I am looking for the strain along [100] under uniaxial stress at which the density of TaW2 (Fmmm) comes to 18.601 g/cm³ (within 0.010 g/cm³), using EAM in LAMMPS. I can only run calculations at the following settings: -2, -1, 0, +1 and +2 %.

My first calculation was at +2 %. The result is 18.333 g/cm³.
The value so far was too low. Since stretching a crystal usually lowers its density, I moved to 0 %, on the side this points to, and obtained 18.464 g/cm³.
The linear estimate from the last two runs is about -2.1 %. At -2 %, the nearest setting I can use, the result is 18.602 g/cm³.
With that, the target of 18.601 g/cm³ is met within the tolerance, after three runs in total.